### Finding a wanted minimum optical phonon frequency among crystals of space group Pna2_1

Target: a minimum optical phonon frequency of 37.16 cm⁻¹, within 3.00 cm⁻¹, among 9 crystals of space group Pna2_1. Candidates are computed in turn with PET-OMat-S in UPET 0.3.1.

From earlier calculations, the candidates have the following mean nearest-neighbour distances:

```
candidate,mean nearest-neighbour distance (Å)
CdAs2,2.52
CdSb2,2.85
MgSiN2,1.84
VWC,2.05
MgGeAs2,2.50
TiWC,2.10
GaCuO2,1.90
MgSiAs2,2.43
CdP2,2.32
```

Among crystals of space group Pna2_1, those whose mean nearest-neighbour distance is larger have mostly shown a lower minimum optical phonon frequency in earlier results. The search uses this as a guide. MgSiAs2 comes first. Its minimum optical phonon frequency is 58.03 cm⁻¹. This is too high. The next candidate should have a larger mean nearest-neighbour distance. CdAs2, at 2.52 Å, gives 36.49 cm⁻¹. This crystal is the one the search was looking for.